The task is to find the thickness of a film with (100) faces that brings the surface energy of Mn2AlB2 (Cmmm) to 2.792 J/m² within 0.002 J/m². To this end, calculations were performed with SevenNet-l3i5 in SevenNet 0.13.0. The runs are restricted to 5.8, 7.2, 8.7 and 10.1 Å, and no other settings are available.

The initial run was made at 10.1 Å and produced 2.655 J/m².

The starting setting was the most extreme one available. Its value fell short of the target. Settings on the far side do not exist, so the search moved the other way. With 8.7 Å, the value is 2.684 J/m².

As the last step did not go far enough, though in the right direction, the next setting was 5.8 Å. It produced 2.797 J/m².

Since the target falls between the values obtained at 5.8 Å and 8.7 Å, an intermediate setting, 7.2 Å, was chosen next. The result was 2.792 J/m².

The result is within the tolerance, so no further runs are required.